**Setting share of Si replaced by Ge to obtain a target lattice parameter a for Si2Sn (C2/m)**

This search looked for the share of Si replaced by Ge that brought the lattice parameter a of Si2Sn (C2/m) to 14.0127 Å, with a tolerance of 0.0300 Å, using PBE in the unnamed plane-wave code. Calculations could be carried out only at 0, 25, 50, 75 and 100 %.

The first run, at 50 %, gave 13.8842 Å.
The value was below the target. Since one run gave no direction, a second run followed at 100 %, giving 14.1688 Å.
A straight line through the last two runs reached the target at about 73 %. The nearest setting available was 75 %, which gave 14.0269 Å.
The tolerance was met at this point, and the search ended.

The runs are tabulated below in the order in which they were performed.

```
share replaced (%)    a (Å)
50                  13.8842
100                 14.1688
75                  14.0269
```